Target: a lattice parameter b of 5.7597 Å for Zr2TeSO2 (P2_1), within 0.0020 Å. The setting varied is share of Zr replaced by Hf, and each run is carried out with LDA in VASP. The workflow supports runs at the following settings only: 0, 25, 50, 75 and 100 %.

Starting at 50 % gives a value of 5.7700 Å. This is too high, and one run does not show which way to go, so a second run is made at 100 %. It gives 5.7483 Å. A linear estimate from the last two results puts the target at roughly 74 %, so the next run is at 75 %. It gives 5.7592 Å. That is within the tolerance of the target value, and no further runs are needed.